### The strain along [11-20] under uniaxial stress needed for a given volume per atom of Al3As2P (P3m1)

To find the strain along [11-20] under uniaxial stress at which Al3As2P (P3m1) has a volume per atom of 22.41 Å³ within 0.01 Å³, runs at several settings are calculated with MACE-MPA-0 in MACE. Calculations are available only at -3, -2, -1 and 0 %.

At -2 %, the first calculation gives 22.24 Å³.

So far the value is too low. It is known that stretching a crystal usually gives it more volume, and this points to -1 % as the next setting. The calculation there gives 22.33 Å³.

A straight line through the last two runs reaches the target at about -0.1 %. The nearest available setting is 0 %, which gives 22.42 Å³.

That is close enough to the target of 22.41 Å³, and the search stops here.